We need the pressure that brings the mean nearest-neighbour distance of Ti2NbAlC2 (P3m1) to 2.2259 Å, within 0.0020 Å. Runs are made with SevenNet-0 in SevenNet. Results can be obtained only for 0, 3, 6, 9 and 12 GPa.

First run, at 3 GPa: 2.2485 Å. The value so far is too high. Since pressure usually brings the atoms closer together, the next setting is 6 GPa. It gives 2.2374 Å. The last two points, joined by a straight line, hit the target near 9.1 GPa. Next run: 9 GPa. Result: 2.2271 Å. The result is close enough to 2.2259 Å. The search ends here, after three runs.